Searching over the share of Te replaced by Se for a wanted lattice parameter a of BeTe (zinc blende)

For BeTe (zinc blende), we want to find the share of Te replaced by Se at which the lattice parameter a comes to 5.261 Å, within 0.020 Å. We answer this with calculations using PBEsol in VASP. Only the following settings are open to us for calculations: 0, 25, 50, 75 and 100 %. Any answer must come from one of these.

To start, we run the calculation at 50 %. It gives 5.379 Å. We are too high so far. A single run does not show which way to go, so a second run at 100 % is needed. It gives 5.135 Å. A straight line through the last two runs reaches the target at about 74 %. The nearest setting available is 75 %, and it gives 5.259 Å. Because this is within the tolerance, the search is finished after three runs.